Strain along [010] under uniaxial stress as a control on the band gap of Al5GaAs6 (Pmm2)

The task was to find the strain along [010] under uniaxial stress that brought the band gap of Al5GaAs6 (Pmm2) to 2.552 eV, within 0.007 eV. Calculations were done with PBE0@PBE in GPAW. The geometries used here came from an earlier relaxation with PBEsol. Runs were possible only at -1, 0, +1 and +2 %.

The first run, at 0 %, gave 2.700 eV. As the value was too high and the direction unclear, we made a second run at -1 %. The result was 2.701 eV. The direction was wrong, so we turned to +1 % on the opposite side. This gave 2.634 eV. The last step went the right way but not far enough, so the next run was at +2 %. It gave 2.554 eV. The value was within the tolerance, which ended the search.

The runs described above are summarised below in chronological order.

| strain (%) | band gap (eV) |
|---|---|
| 0 | 2.700 |
| -1 | 2.701 |
| 1 | 2.634 |
| 2 | 2.554 |